For BN (Fmm2), we look for the biaxial strain in the (010) plane that gives a mean nearest-neighbour distance of 1.4419 Å, accepting a deviation of 0.0010 Å. The runs are done with VASP at the rev-vdW-DF2 level. The runs can only be carried out at the following settings: -1, -0.5, 0, +0.5 and +1 %.

The first run, at 0 %, gives 1.4491 Å.

Known from physics: stretching a crystal usually moves its atoms apart. With the current value too high, the search moves to −0.5 % and obtains 1.4419 Å.

This lies within the tolerance around the target of 1.4419 Å, so the search ends after two runs.